This search finds the biaxial strain in the (001) plane that gives GaInTe2 (I222) a density of 5.790 g/cm³, within 0.008 g/cm³. Each run is a PBE calculation in Quantum ESPRESSO 7.5. The accessible settings are limited to -0.8, 0, +0.8 and +1.6 %.

At 0 %, the first run yields 5.844 g/cm³.

The value so far is too high. Since stretching a crystal usually lowers its density, the next run uses +0.8 %, which gives 5.792 g/cm³.

The result lies close enough to 5.790 g/cm³, within the tolerance, and the search is complete.